The objective was a density of 4.69 g/cm³ (tolerance 0.02 g/cm³) for Si4GeSn2C5 (P3m1), adjusted through the biaxial strain in the (0001) plane. Runs were done in UPET with PET-OMat-S. No runs could be made outside the settings -1.5, 0, +1.5 and +3 %.

At 0 %, the initial run yielded 4.78 g/cm³. It was known that stretching a crystal usually lowers its density. As the current value was too high, the search moved to +3 %, which gave 4.57 g/cm³. The last two runs, joined by a straight line, indicated about +1.3 %. At +1.5 %, the closest available, the result was 4.68 g/cm³. That value lay within the tolerance, and the search was closed.